# Screening of films that contain arsenic for a given ionisation energy

Among 11 films that contain arsenic, we searched for one with an ionisation energy of 4.545 eV to within 0.040 eV. Each candidate was calculated in turn with PBE as implemented in GPAW 26.7.0 with local orbitals. The band gap of each candidate is known from earlier calculations and is listed below.

```
candidate	crystal structure	film	band gap (eV)
InAuAsCl(100)	Pmn2_1	4.1 Å	1.107
Ga2InSb2As(11-20)	P3m1	8.8 Å	0.805
GaAs(11-20)	wurtzite	8.1 Å	1.451
Ga2In3As5(010)	Cm	4.2 Å	1.562
Al2AsP(11-20)	P3m1	7.9 Å	1.861
MgSnAs2(110)	I-42d	8.7 Å	0.864
InAs(110)	zinc blende	6.5 Å	0.555
Ga5Sb4As(100)	Imm2	6.5 Å	0.222
AlBAs2(11-20)	R3m	3.7 Å	1.506
Ga5Sb2As3(100)	C2	18.8 Å	0.708
ZnGeAsP(11-20)	R3m	8.0 Å	0.261
```

In earlier results for films that contain arsenic, crystals whose band gap is larger mostly have a higher ionisation energy. We rely on this trend when selecting candidates. We started with GaAs(11-20), which gave 5.102 eV. The value was too high. The next candidate, Ga5Sb2As3(100), has a smaller band gap of 0.708 eV, and it gave 4.241 eV. A linear estimate based on the last two results points to a band gap of about 0.970 eV. The next candidate was therefore MgSnAs2(110), at 0.864 eV, which gave 5.102 eV. From the last two results, a linear estimate puts the target at a band gap of roughly 0.763 eV. Among those left, Ga2InSb2As(11-20) is nearest with 0.805 eV. It yielded 4.562 eV. It is therefore the crystal that was looked for. The search required four runs.